**A search over strain along [010] under uniaxial stress for a chosen volume per atom of CdSnO3 (C2/m)**

For CdSnO3 (C2/m), the question was at which strain along [010] under uniaxial stress its volume per atom would equal 13.817 Å³, to within 0.010 Å³. Runs with r2SCAN in VASP 6.6.1 were made to answer it. Runs could be performed only at -2.4, -1.2, 0, +1.2 and +2.4 %.

The search began at 0 %, which gave 13.700 Å³. The result up to this point had been too low. As stretching a crystal usually gives it more volume, +1.2 % lay on the side that should correct this, and it gave 13.758 Å³. Drawing a straight line through the last two results placed the target near +2.4 %. The closest setting available was +2.4 %, and it gave 13.811 Å³. This met the target within the tolerance, which concluded the search.